### Crystals that contain tellurium selected by Debye temperature

Which of 15 crystals that contain tellurium has a Debye temperature of 250.7 K, to within 4.0 K? The Debye temperature is obtained candidate by candidate from PBEsol calculations in SIESTA 5.4.2.

Values of volume per atom for the candidates, obtained in earlier calculations, are collected in the table below.

```
candidate   structure  volume per atom (Å³)
Mg2Cd3TeS4      I-4m2                 25.79
KNaTe          P4/nmm                 34.20
Hg2TeS           P3m1                 30.15
MgCdHgTe3        P3m1                 34.37
Mg2AlAuTe4      I-42m                 31.99
SrTe        rock salt                 36.12
Mg2TeSe         P-6m2                 23.52
MgSnTe2        P4/mmm                 29.10
HgCdTe2          P3m1                 34.64
SnTe              R3m                 31.65
Cd2TeS           P3m1                 29.42
HgTe           P3_121                 29.78
Ba4TeSe3        Pm-3m                 37.11
LiYTeSe          P3m1                 25.14
Zn2TeS           P3m1                 24.04
```

Earlier calculations on crystals that contain tellurium indicate that volume per atom and Debye temperature mostly move in opposite directions: a larger volume per atom usually accompanies a lower Debye temperature. The candidates are chosen accordingly.

The search begins with Ba4TeSe3, whose Debye temperature comes out as 203.9 K. Since the result is too low, SnTe is chosen next for its smaller volume per atom (31.65 Å³). Its calculation yields 227.0 K. A straight line through the last two results places the target at a volume per atom of about 26.05 Å³. Of the remaining candidates, Mg2Cd3TeS4 comes closest (25.79 Å³) and gives 210.5 K. Against the expected trend, Mg2Cd3TeS4 gives a result further from the target. The volume per atom is evidently not the only factor, and the search goes on. As the result falls short of the target, the next candidate has a smaller volume per atom. This is Mg2TeSe, at 23.52 Å³, which gives 272.4 K. A linear estimate from the last two results puts the target near a volume per atom of 24.32 Å³. The nearest remaining candidate is Zn2TeS, at 24.04 Å³, which yields 253.5 K. The result matches the target of 250.7 K within the tolerance, so this is the crystal that was looked for.